Target: a mean nearest-neighbour distance of 2.17 Å, within 0.04 Å, among 13 crystals of space group R-3m. Each candidate is calculated separately with CHGNet 0.3.0 in the chgnet package.

For all candidates the mean atomic mass is available in advance, as listed below.

| candidate | mean atomic mass (u) |
|---|---|
| Ca2BrN | 43.5 |
| BaSrZrHfO6 | 59.1 |
| ZrWN2 | 75.8 |
| Ta7Fe6 | 123.2 |
| Hf2Ti3N5 | 57.1 |
| CoPd | 82.7 |
| Pb2TeS | 143.5 |
| FeS | 44.0 |
| Zr4WC5 | 60.9 |
| NaSbTe2 | 100.0 |
| Sr2TiSnO6 | 43.8 |
| MgSi2 | 26.8 |
| Li2MgMn3O8 | 23.6 |

The selection uses a trend seen in earlier results for crystals of space group R-3m: a higher mean atomic mass mostly comes with a larger mean nearest-neighbour distance.

Li2MgMn3O8 is taken first. Result: 1.95 Å. Since the result falls short of the target, the search turns to Sr2TiSnO6, whose mean atomic mass is higher, at 43.8 u. Its result is 2.16 Å. This is within the tolerance of the target, so this crystal is the one sought.